This section determines the pressure at which the density of BaSrZrHfO6 (P2/m) reaches 6.95 g/cm³, within 0.02 g/cm³. The question is answered by calculations with r2SCAN in VASP. The set of permitted settings comprises 0, 2, 4, 6 and 8 GPa and nothing beyond these.

A first calculation is carried out at 8 GPa and returns 7.17 g/cm³.

It is known that pressure raises the density. As the value at this stage is too high, the search proceeds to 4 GPa, which gives 7.02 g/cm³.

Drawing a straight line through the two most recent runs gives an estimate of about 2.1 GPa. Of the available settings, 2 GPa lies nearest, and the run there gives 6.94 g/cm³.

This value lies within the tolerance, and the search concludes.

The following table summarizes all runs in the order in which they were performed.

| pressure (GPa) | density (g/cm³) |
|---|---|
| 8 | 7.17 |
| 4 | 7.02 |
| 2 | 6.94 |